At which biaxial strain in the (001) plane does the volume per atom of BaCaMg4As4 (P2/m) reach 24.09 Å³, within 0.05 Å³? We answer this with PBEsol calculations in VASP. Only the settings -2.4, -1.6, -0.8 and 0 % are available for runs.

The first run, at -1.6 %, gives 24.24 Å³.

The value is too high. Since stretching a crystal usually gives it more volume, the next setting to try is -2.4 %, which gives 23.97 Å³.

No setting hits the target. The neighbours -2.4 % and -1.6 % give results on either side of 24.09 Å³, but neither is within the tolerance. The closer one is -2.4 %, with 23.97 Å³. A straight line between the two reaches 24.09 Å³ at about -2.04 %.